# Search over biaxial strain in the (0001) plane for the target minimum direct gap of MgBr2 (CdI2 type)

The task is to determine the biaxial strain in the (0001) plane that brings the minimum direct gap of MgBr2 (CdI2 type) to 4.366 eV within 0.010 eV. All runs use PBE+D3(BJ) in Quantum ESPRESSO. The accessible settings are limited to -1, -0.5, 0, +0.5 and +1 %.

At +0.5 %, the first result is 4.302 eV. The result is below the target. A second run at 0 % is needed to see which way to go, and it gives 4.371 eV.

This is within tolerance of the target, and the search ends. By interpolation between the runs, exactly 4.366 eV corresponds to about +0.036 %.